The energy above the undeformed crystal of Ta (bcc) should reach 2.2 meV/atom, within 0.3 meV/atom. The shear strain ε_xy needed for this is found by PBEsol calculations in the unnamed plane-wave code. Only the settings +0.29, +0.57, +0.86, +1.14, +1.43, +1.71 and +2 % are accessible to the calculations.

We start at +1.43 % and obtain 3.3 meV/atom. As the value is too high and the energy rises as the crystal is deformed further, the next run uses +0.86 %. The result is 1.2 meV/atom. The results at +0.86 % and +1.43 % bracket the target. A run at +1.14 %, between them, gives 2.1 meV/atom. With 2.1 meV/atom at +1.14 %, the search ends after three runs.